**Maximum atomic spin moment of Mn2Ir2SiSn (Pmn2_1) as a function of biaxial strain in the (001) plane**

Calculations with PBE in VASP 6.6.1 are used to find the biaxial strain in the (001) plane at which Mn2Ir2SiSn (Pmn2_1) attains a maximum atomic spin moment of 3.524 μB, to within 0.007 μB. Calculations are available only at the settings -2, -1, 0, +1 and +2 %.

At 0 %, the initial run gives 3.562 μB.
The value is above the target, but one result cannot show how the setting should change. A second run at +2 % gives 3.639 μB.
Following a straight line through the two latest results leads to about −1.0 %. The nearest setting, −1 %, produces 3.529 μB.
This value lies within the tolerance of the target, so the search stops here.